### Screening sulfur-doped crystals that contain chlorine for a target change in volume per atom

Using PBEsol in GPAW 26.7.0, the change in volume per atom is calculated for candidates from 8 sulfur-doped crystals that contain chlorine in turn until one lies within 0.070 % of −1.434 %.

The following values of the distance to the site's neighbours come from earlier calculations on the candidates.

```
candidate  crystal structure                     defect  mean distance to neighbours (Å)
Ca2AsCl                 P3m1  S-doped, cell of 36 atoms                           2.7440
CsCl               rock salt  S-doped, cell of 32 atoms                           3.4738
SrClF                 P4/nmm  S-doped, cell of 24 atoms                           3.2432
Cs3Sb2Cl9               P321  S-doped, cell of 28 atoms                           2.5243
Rb2ICl                P4/mmm  S-doped, cell of 32 atoms                           3.5024
Sr2H2BrCl               P4mm  S-doped, cell of 24 atoms                           3.2907
K3BaSe2Cl             P4/mmm  S-doped, cell of 28 atoms                           3.0830
Li2BrCl                 Imma  S-doped, cell of 32 atoms                           2.6069
```

The choice is guided by earlier results for sulfur-doped crystals that contain chlorine: a larger change in volume per atom is mostly found where the distance to the site's neighbours is larger.

The first candidate is S-doped SrClF, with a change in volume per atom of 0.677 %.

To bring the value down, S-doped Cs3Sb2Cl9 is calculated next, with a smaller distance to the site's neighbours of 2.5243 Å. It yields −1.841 %.

Fitting a straight line to the last two points gives a target distance to the site's neighbours near 2.6405 Å. S-doped Li2BrCl, with 2.6069 Å, is the nearest candidate left and gives −0.852 %.

Result of the search: no match. To meet the target of −1.434 %, the wanted crystal should have a distance to the site's neighbours between 2.5243 Å and 2.6069 Å, judging from the computed values and the rule used to choose candidates. No untried candidate lies in this range. The best result was −1.841 %, for S-doped Cs3Sb2Cl9.